Choosing strain along [0001] under uniaxial stress to set the mean nearest-neighbour distance of AlCuO2 (R-3m)

At which strain along [0001] under uniaxial stress does the mean nearest-neighbour distance of AlCuO2 (R-3m) reach 1.9143 Å, within 0.0020 Å? I answer this with LAK calculations in VASP 6.6.1. The settings I can compute are limited to -2, -1, 0, +1 and +2 %.

My first run is at 0 %. It gives 1.8995 Å. Result so far: too low. It is known that stretching a crystal usually moves its atoms apart, which points to +1 %. That run gives 1.9136 Å. This result lies within the tolerance of the target, and I stop after two runs.